It is asked which of 10 crystals of space group Cm has a bulk modulus of 70.69 GPa, within 1.00 GPa. The bulk modulus is calculated with PBE in VASP 6.6.1 for one candidate at a time.

The volume per atom of each candidate is known from earlier calculations and is listed in the table below.

| candidate | volume per atom (Å³) |
|---|---|
| AlGa3Sb2As2 | 27.0 |
| Rb2K2Se3S3 | 32.5 |
| Mg2Cd2TeSe3 | 29.9 |
| Al4Sb2AsP | 25.9 |
| GaInAs2 | 26.7 |
| Al4AsP3 | 21.5 |
| Al2SbP | 25.1 |
| Al2GaIn2P5 | 22.9 |
| Cd3TeSeS | 30.5 |
| Sc2AlGaN4 | 10.4 |

In earlier results for crystals of space group Cm, the bulk modulus mostly falls as the volume per atom rises, a larger volume per atom going with a lower bulk modulus. This trend guides the selection.

As the first candidate, Al4Sb2AsP is taken. Its bulk modulus comes out as 60.13 GPa.

This result is too low, so a crystal with a smaller volume per atom is taken next: Al2SbP, with a volume per atom of 25.1 Å³. It gives 63.25 GPa.

The value is too low. The next candidate is therefore Al2GaIn2P5, whose volume per atom is smaller, at 22.9 Å³, and for which 71.38 GPa is obtained.

With this, the crystal that was sought has been found.